**Crystals of three elements: screening by longitudinal speed of sound**

Which of these 10 crystals of three elements reaches a longitudinal speed of sound of 6.4 km/s within 0.1 km/s? Running them in turn with HSE12s in the unnamed code. Mean atomic mass is already known for every candidate. Listed below.

```
candidate  structure  mean atomic mass (u)
Al2NiCu      Heusler                 44.05
Ti2Pb2O5      P4/mmm                 65.57
LaZnSi      P6_3/mmc                 77.46
Sr2Ti2O5      P4/mmm                 39.00
Al3NiAg2      P4/mmm                 59.23
Al2NiAg      Heusler                 55.13
SrIrAs      P6_3/mmc                118.25
YAgS2        P-42_1m                 65.22
ScAgS2       P-42_1m                 54.24
LiCo2Si      Heusler                 38.22
```

Earlier results on crystals of three elements: as the mean atomic mass rises, the longitudinal speed of sound mostly falls. A higher mean atomic mass usually means a lower longitudinal speed of sound. This guides which candidate to try.

First candidate: LiCo2Si. Longitudinal speed of sound: 7.8 km/s. Over target, so higher mean atomic mass next. Candidate Ti2Pb2O5, mean atomic mass 65.57 u. Result: 4.7 km/s. Linear estimate for mean atomic mass: 50.57 u. ScAgS2 is closest among those left, with 54.24 u. Value 5.1 km/s. Under target, so lower mean atomic mass next. Candidate Sr2Ti2O5, mean atomic mass 39.00 u. Result: 7.0 km/s. From the last two results, a straight line points to a mean atomic mass of about 43.81 u. Ran Al2NiCu (44.05 u): 6.4 km/s. So this crystal meets the target of 6.4 km/s. Search finished after five runs.